Among 10 crystals of space group R3m, I looked for one with a minimum optical phonon frequency of 18.28 cm⁻¹, within 2.00 cm⁻¹. I calculated the minimum optical phonon frequency with PET-OMAD-S in UPET, one candidate at a time.

The table below lists the bulk modulus of each candidate, taken from earlier calculations.

```
candidate    bulk modulus (GPa)
BeCdSeS                    64.3
TiNbC                     165.1
Al7SbAs6                   63.5
Mg6HgTe7                   40.1
Nb2Ge3C5                  176.8
Zn7CdTe8                   47.5
Si7PbC8                   193.8
Be2Cd2HgTe5                45.4
Ga5In2As7                  59.6
Ga3In2As2P3                65.8
```

Earlier results show that, among crystals of space group R3m, a higher bulk modulus mostly goes with a higher minimum optical phonon frequency. This guided which candidate I tried next. I started with Ga3In2As2P3, whose minimum optical phonon frequency came out as 35.82 cm⁻¹. Since the result was too high, the next candidate needed a lower bulk modulus. I chose Zn7CdTe8, with 47.5 GPa, and got 19.55 cm⁻¹. This crystal is the one I was looking for, so the search ends here.